Among 10 crystals that contain nitrogen, which one reaches an elastic constant C44 of 60 GPa, within 4 GPa? Candidates are calculated one by one with PBEsol in GPAW. The table below lists the formation energy of each candidate, as known from earlier calculations.

| candidate | formation energy (eV/atom) |
|---|---|
| ScInN2 (R-3m) | -0.92 |
| HfMoN2F2 (P-4m2) | -1.55 |
| AlSnBrN2 (I-4m2) | -0.22 |
| ZrHf3N4 (P-6m2) | -1.88 |
| HfIn3N4 (Pm-3m) | -0.20 |
| ScAlN2 (R-3m) | -1.64 |
| ScIn2N3 (P-3m1) | -0.57 |
| HfGeN2 (P4/mmm) | -0.65 |
| Y3InN (Pm-3m) | -1.14 |
| Sc3HfN4 (Pm-3m) | -2.11 |

The choice is guided by a trend seen in earlier results for crystals that contain nitrogen: a higher formation energy mostly goes with a lower elastic constant C44. Starting with Sc3HfN4, the result is 175 GPa. Since the result is above the target, I picked AlSnBrN2, with a higher formation energy of -0.22 eV/atom, and got 59 GPa. This crystal matches 60 GPa within tolerance, which ends the search.